**Screening crystals of three elements for a chosen effective hole mass**

Among 9 crystals of three elements, find one with an effective hole mass of 0.322 mₑ (tolerance 0.020 mₑ). Calculations: LDA in CP2K 2026.2, one candidate per run. The crystal structures used here were relaxed with r2SCAN first. Each candidate's minimum direct gap, from earlier calculations:

| candidate | structure | minimum direct gap (eV) |
|---|---|---|
| Zn3Te2Se | P3m1 | 0.5 |
| TiGeO3 | Amm2 | 2.2 |
| GaAl3N4 | Cc | 3.2 |
| GaAlP2 | Cm | 1.5 |
| Sc5AlN6 | R32 | 1.6 |
| Al6Sb5P | Pmm2 | 0.7 |
| Al2GaN3 | C222 | 3.3 |
| Zr2Al2O7 | C2/m | 3.5 |
| Al5GaN6 | P31m | 3.9 |

Earlier results for crystals of three elements show that a larger minimum direct gap mostly goes with a larger effective hole mass, which guides the choice here.

First up: Zr2Al2O7, giving 1.627 mₑ. Since the value is too high, the next candidate is Al6Sb5P, whose minimum direct gap is smaller (0.7 eV). Result: 0.283 mₑ. As the value fell short of the target, GaAlP2, whose minimum direct gap is larger at 1.5 eV, was calculated next and gave 0.322 mₑ. That is the one, so no further candidates need to be checked.